A search of crystals that contain tellurium by maximum zone-centre phonon frequency without LO shift

Among 14 crystals that contain tellurium, I searched for one with a maximum zone-centre phonon frequency without LO shift of 164.6 cm⁻¹, within 7.0 cm⁻¹. The calculations used PET-OMAD-S+D3(BJ) in UPET, one candidate per run.

Earlier calculations give the mean nearest-neighbour distance of each candidate. Here they are:

```
candidate   structure  mean nearest-neighbour distance (Å)
Mg3Te2S          P3m1                                2.581
ZnCdTe2          P3m1                                2.649
SrHfSb2Te2       P4mm                                3.002
Hg5Te2Se2S        R3m                                2.638
Bi2TeSeS          R3m                                2.859
Zn5TeSeS3        Imm2                                2.359
Zn5Te3Se2       I-4m2                                2.501
W2Mo2TeSe7         Pm                                2.522
MgZn5Te6         Pmm2                                2.610
ScSbTe2Se      P2_1/m                                2.746
Zn4PbTe5          R3m                                2.642
Bi4Te3S3         C2/m                                2.832
In4GeBi2Te      I-42m                                2.701
Al2TeSe           R3m                                2.529
```

Among crystals that contain tellurium, a larger mean nearest-neighbour distance mostly goes with a lower maximum zone-centre phonon frequency without LO shift. That is what earlier results show. It guided my choice here. I started with Mg3Te2S, which gives 365.3 cm⁻¹. The value is too high. Next came SrHfSb2Te2, with a larger mean nearest-neighbour distance of 3.002 Å. That gives 164.5 cm⁻¹. That settles it, after two runs in total.